At which biaxial strain in the (001) plane does the band gap of HfGeO4 (Cmmm) reach 3.52 eV? We allow a tolerance of 0.01 eV and find the answer with HSE06@PBE calculations in GPAW. These calculations did not relax the structures themselves. The structures had already been relaxed with LDA. To answer this, we work with a short list of settings: -1, 0, +1 and +2 %. No other settings can be used for the runs.

The first run, at 0 %, gives 3.56 eV. We are too high so far. A single run does not show which way to go, so a second run at +1 % is needed. It gives 3.52 eV. This is within the tolerance, so we stop. In total the search needed two runs.